This part searches for a value of the biaxial strain in the (0001) plane that brings the density of ZrSiC2 (P6_3mc) to 4.334 g/cm³. Results within 0.007 g/cm³ count as a match. The method is PBE, and the program is VASP. Results can be computed for -0.75, 0, +0.75 and +1.5 %, but not for any other setting.

At −0.75 %, the first run gives 4.479 g/cm³.

So far the result is too high. Since stretching a crystal usually lowers its density, the next setting should be 0 %. The run with 0 % gives 4.429 g/cm³.

The last two runs define a straight line. This line reaches the target at roughly +1.43 %. The run at the nearest setting, +1.5 %, gives 4.333 g/cm³.

The target of 4.334 g/cm³ is met within the tolerance. The search took three runs.